# Finding a crystal of chosen minimum direct gap among crystals of three elements

This brief searches 11 crystals of three elements for a minimum direct gap of 1.55 eV within 0.10 eV. Candidates are calculated one by one with r2SCAN in GPAW.

The table gives the known mean atomic mass for every candidate.

| candidate | structure | mean atomic mass (u) |
|---|---|---|
| YAlAs2 | P3m1 | 66 |
| AgSbS2 | R3m | 73 |
| Zr3HfSe8 | P-43m | 90 |
| K3PCl6 | Fm-3m | 36 |
| AlIn5Sb6 | Cm | 111 |
| NaCuO2 | Cmc2_1 | 30 |
| TaBiO4 | P-4m2 | 76 |
| ZnSnS2 | P-4m2 | 62 |
| Cd2HgF6 | P-3m1 | 60 |
| AlSbO4 | P3_121 | 35 |
| K2IBr | P4/mmm | 71 |

The choice is guided by earlier results for crystals of three elements: where the mean atomic mass is higher, the minimum direct gap is mostly smaller. The search starts with K3PCl6, which gives 3.24 eV. The last result is too high, so a crystal with a higher mean atomic mass comes next: K2IBr, at 71 u. It gives 4.73 eV. The rule of thumb fails for K2IBr, whose result lies further from the target. The mean atomic mass is not the only factor. The search goes on. As the value is above the target, AlIn5Sb6 is chosen next for its higher mean atomic mass of 111 u. It yields 0.32 eV. Too low, so the search moves to a lower mean atomic mass and takes Zr3HfSe8, with 90 u. The result is 0.84 eV. As the value is below the target, TaBiO4 is chosen next for its lower mean atomic mass of 76 u. It yields 1.60 eV. This crystal is the one sought, and the search ends.